The aim is to find the pressure at which the lattice parameter a of Ba2N (R-3m) reaches 3.9639 Å, within 0.0050 Å. Calculations with r2SCAN+rVV10 in the unnamed code are used. Runs can be made at 0, 0.5, 1 and 2 GPa and at no other settings.

The first run, at 2 GPa, gives 3.8866 Å.
The result so far is too low. The search continues on the side indicated by the fact that pressure usually shortens the lattice parameters, with 0.5 GPa giving 3.9549 Å.
The change went the right way but fell short, so the next run is at 0 GPa, giving 3.9804 Å.
None of the available settings meets the target. The results for 0 GPa and 0.5 GPa, which are neighbours, enclose 3.9639 Å but both lie outside the tolerance. Of the two, 0.5 GPa is closer, with 3.9549 Å. Linear interpolation gives an estimate of about 0.32 GPa.